At which pressure does the mean nearest-neighbour distance of Ga3Sb2As3N4 (P3m1) come to 2.206 Å, within 0.001 Å? We answer this with rVV10 runs in the unnamed plane-wave code. The only settings we can calculate are 0, 1, 2 and 3 GPa.

We start at 0 GPa and get 2.209 Å.

So far the value is too high, and pressure usually brings the atoms closer together. This points to 2 GPa as the next setting. It gives 2.192 Å.

The target lies between the results at 0 GPa and 2 GPa, so we run next at 1 GPa, between them. It gives 2.206 Å.

The value is close enough to 2.206 Å, so the search closes after three runs.

All runs so far appear here in order:

```
pressure (GPa)  mean nearest-neighbour distance (Å)
0                                             2.209
2                                             2.192
1                                             2.206
```